## Finding the strain along [001] under uniaxial stress that gives Mo3Sb7 (Im-3m) a wanted uniaxial stress

The question here is which strain along [001] under uniaxial stress gives Mo3Sb7 (Im-3m) a uniaxial stress of 1.21 GPa, within 0.30 GPa. We calculate the uniaxial stress with PBEsol, using VASP. For this question, the available settings are -2, -1, +1 and +2 %, and we cannot compute any values in between.

We start at +2 % and obtain 2.43 GPa. So far the result is too high. We know that more stretching needs more tensile stress. This points to +1 %, which yields 1.24 GPa. The result falls within the tolerance, so no further run is needed.